The task is to find the pressure at which the volume per atom of MgZn2O3 (P3m1) reaches 11.0 Å³, within 0.1 Å³. This is answered by calculations with PBE in GPAW 26.7.0. Calculations can be carried out only at the following settings: 0, 4, 8, 12 and 16 GPa.

At 0 GPa, the first calculation yields 12.3 Å³. It is known that pressure lowers the volume per atom. As the value so far is too high, the next setting lies on the side this indicates, and the run at 8 GPa gives 11.6 Å³.

The straight line through the two most recent results meets the target at roughly 14.9 GPa. At 16 GPa, the nearest setting available, the result is 11.1 Å³. This is within the tolerance, and the search ends here.